We calculate the density of states near the Fermi level of 16 films that contain silicon one by one with PBEsol in GPAW until one reaches 0.250 states/eV per atom within 0.030 states/eV per atom. The table below collects the mean nearest-neighbour distance of every candidate from earlier calculations.

| candidate | crystal structure | film | mean nearest-neighbour distance (Å) |
|---|---|---|---|
| MoSiC2(10-10) | P6_3mc | 13.4 Å | 1.9003 |
| WSiGe(100) | Ibam | 8.0 Å | 2.5762 |
| Si4GeC(11-20) | P3m1 | 7.2 Å | 2.1402 |
| IrSi(001) | Pnma | 12.5 Å | 2.3943 |
| Si3C(110) | Imm2 | 6.5 Å | 1.8619 |
| Ta3Si5Ge(001) | C2 | 13.2 Å | 2.5767 |
| LaMnSi(100) | P4/nmm | 8.0 Å | 2.4811 |
| Zr5Ga9Si6(100) | – | 10 Å, Si at the surface | 2.6789 |
| Ti2WSi6(001) | C222 | 19.4 Å | 2.5416 |
| Si2GeC(11-20) | P6_3mc | 3.4 Å | 1.9270 |
| Pt2SiGe(100) | Pmn2_1 | 5.5 Å | 2.4112 |
| NiPdSiGe(010) | P2_1/m | 6.9 Å | 2.3015 |
| NbSi2(0001) | P6_422 | 6.6 Å | 2.5817 |
| HfMoSi(010) | Pnma | 6.9 Å | 2.5572 |
| W3Si4Ge2(101) | – | 9 Å, Ge at the surface | 2.5704 |
| Ta3Si2Ge4(001) | C222 | 13.3 Å | 2.6128 |

Among films that contain silicon, a larger mean nearest-neighbour distance mostly goes with a higher density of states near the Fermi level, according to earlier results. The search uses this to pick the next candidate.

The first candidate is IrSi(001), and its density of states near the Fermi level comes out as 0.463 states/eV per atom.

Since the result is too high, the next candidate has a smaller mean nearest-neighbour distance. We choose Si4GeC(11-20) (2.1402 Å) and obtain 0.241 states/eV per atom.

The result matches the target within the tolerance, which identifies this crystal as the one sought.